# Adjustment of biaxial strain in the (0001) plane toward a set volume per atom for ZnS (wurtzite)

The target was a volume per atom of 19.600 Å³ for ZnS (wurtzite), within 0.030 Å³, reached by varying the biaxial strain in the (0001) plane. The calculations used PBEsol in GPAW 26.7.0. Runs were possible only at -0.75, 0, +0.75 and +1.5 %.

The search started at −0.75 %, which gave 19.009 Å³. The value so far was too low. Since stretching a crystal usually gives it more volume, the next run used +0.75 %, which gave 19.407 Å³. The last two results, joined by a straight line, pointed to about +1.48 %. The nearest setting was +1.5 %, which gave 19.607 Å³. The result fell inside the tolerance, so no further runs were made. The search took three runs.

Below is the full sequence of runs, given in the order they were performed.

| strain (%) | volume per atom (Å³) |
|---|---|
| −0.75 | 19.009 |
| 0.75 | 19.407 |
| 1.5 | 19.607 |